### Finding the biaxial strain in the (001) plane that gives GeO2 (rutile) a chosen Poisson's ratio

This search looks for the biaxial strain in the (001) plane that gives GeO2 (rutile) a Poisson's ratio of 0.273. The tolerance is 0.003. Each run uses PBEsol in Quantum ESPRESSO. The search is limited to -1.5, 0, +1.5 and +3 %. Runs cannot be made at any other setting.

A first calculation at 0 % gives 0.258. That is too low. The direction is not yet known. A second run goes at -1.5 %. It gives 0.274.

The target is met. The search ends here, after two runs. Exactly 0.273 would lie at about -1.41 %. This follows from interpolation between the runs.